This page records a search for the strain along [100] under uniaxial stress at which the mean nearest-neighbour distance of HfTi2WSi4 (Pm) comes to 2.4843 Å, with a tolerance of 0.0006 Å. All runs use PET-MAD-S 1.6 in UPET 0.3.1. The set of possible runs is fixed: -0.8, 0, +0.8 and +1.6 %.

At 0 %, the first value obtained is 2.4773 Å. As stretching a crystal usually moves its atoms apart, and the result so far is too low, +0.8 % is tried next. It yields 2.4818 Å. On a straight line through the two most recent points, the target would be met at about +1.24 %. The closest available setting, +1.6 %, gives 2.4844 Å. The result lies within the tolerance, which ends the search after three runs.

Summary of runs, earliest first:

```
strain (%),mean nearest-neighbour distance (Å)
0,2.4773
0.8,2.4818
1.6,2.4844
```